**Crystals that contain indium: search for a given maximum zone-centre phonon frequency without LO shift**

Among 10 crystals that contain indium, we looked for a maximum zone-centre phonon frequency without LO shift of 604 cm⁻¹ to within 20 cm⁻¹, calculating one candidate at a time with PET-OMAD-S in UPET.

Each candidate's volume per atom had been calculated earlier. These values are given below.

```json
[
  {"candidate": "In2Pd (antifluorite)", "volume per atom (Å³)": 21.43},
  {"candidate": "Al2Ga3InN6 (Cm)", "volume per atom (Å³)": 11.69},
  {"candidate": "Ga2In4As3P3 (P3m1)", "volume per atom (Å³)": 25.00},
  {"candidate": "AlIn3 (P4/mmm)", "volume per atom (Å³)": 23.43},
  {"candidate": "InAs (wurtzite)", "volume per atom (Å³)": 28.27},
  {"candidate": "Ga3In2As3N2 (Imm2)", "volume per atom (Å³)": 19.41},
  {"candidate": "In2PdSn2 (I4mm)", "volume per atom (Å³)": 22.64},
  {"candidate": "Ga2In3As2N3 (Imm2)", "volume per atom (Å³)": 17.83},
  {"candidate": "InAs (zinc blende)", "volume per atom (Å³)": 28.27},
  {"candidate": "ScInN2 (Pna2_1)", "volume per atom (Å³)": 14.79}
]
```

Earlier results had shown that, for crystals that contain indium, the volume per atom and maximum zone-centre phonon frequency without LO shift mostly move in opposite directions, a larger volume per atom going with a lower maximum zone-centre phonon frequency without LO shift. This informed the choice. A first calculation for In2PdSn2 gave 127 cm⁻¹. Too low. The next candidate, Al2Ga3InN6, had a smaller volume per atom of 11.69 Å³ and came out at 749 cm⁻¹. Joining the last two results by a straight line gave a volume per atom of about 14.24 Å³. We took ScInN2, the nearest remaining candidate at 14.79 Å³, and got 605 cm⁻¹. The result was within the tolerance, and the search ended with this crystal.